### Searching crystals that contain phosphorus for a target Debye temperature

This search goes through 11 crystals that contain phosphorus until one reaches a Debye temperature of 252 K within 9 K. Calculations use MACE-MPA-0 in MACE, one candidate at a time. Previous calculations provide the volume per atom of every candidate, as listed below.

| candidate | structure | volume per atom (Å³) |
|---|---|---|
| InBPN | Pmc2_1 | 14.5 |
| MnAsPO6 | P312 | 10.4 |
| BaLi2MgAsPO8 | P3 | 12.0 |
| Al4GaAs3P2 | I-4m2 | 22.3 |
| TaNbP2 | P-6m2 | 15.5 |
| AlGa4InP6 | R3 | 21.9 |
| Mo2AsP | Pmm2 | 15.0 |
| Ca3PN | Pm-3m | 21.3 |
| InBP2 | P-4m2 | 18.0 |
| AlSbP2 | Cm | 24.2 |
| Mg3Si2GeP6 | P31m | 22.1 |

For crystals that contain phosphorus, earlier results link a larger volume per atom to a lower Debye temperature in most cases. This trend guides which candidate is tried next.

First, InBPN is calculated, giving a Debye temperature of 316 K. Since the value is too high, we choose InBP2, whose volume per atom is larger at 18.0 Å³. The result is 293 K. The last two results, on a straight line, reach the target at a volume per atom of about 24.2 Å³. We take AlSbP2 (24.2 Å³), the nearest remaining, and get 252 K. This crystal meets the target of 252 K within tolerance, so the search stops.